To identify which of 15 crystals that contain nickel has a mean nearest-neighbour distance of 2.662 Å within 0.020 Å, we calculate the candidates one at a time with PET-OMat-S in UPET. The table below lists the mean atomic mass of each candidate, which is known beforehand.

```
candidate      structure  mean atomic mass (u)
Ni7PtSi8              Cm                  51.9
Ni3Si           P6_3/mmc                  51.0
NiPd3SiGe3            Pm                  78.0
Cs4Ni3HgF12         R-3m                  56.8
AlNiPdBi          Pmn2_1                 100.3
FeNiAuPt            Pmmm                 126.6
Ni3Cu             I4/mmm                  59.9
KNiF3             P4/mmm                  31.0
Mn2FeCo2Ni2Cu       P4mm                  58.1
CoNi2Pt4IrSi8         Cm                  85.8
Mn2NiAuBi2           R3m                 130.6
In2Ni3PBr            R3m                  73.8
Ni4CuAuSn2          R-3m                  91.6
Li3CoNi5Ge3         Imm2                  49.3
ZnNi2C           Heusler                  48.7
```

We rely on earlier results for crystals that contain nickel, in which a higher mean atomic mass mostly accompanies a larger mean nearest-neighbour distance, to select among the candidates.

A first calculation for NiPd3SiGe3 gives 2.450 Å.

Being below the target, this points to a crystal with a higher mean atomic mass, and FeNiAuPt, at 126.6 u, yields 2.671 Å.

The result identifies this crystal as the one sought.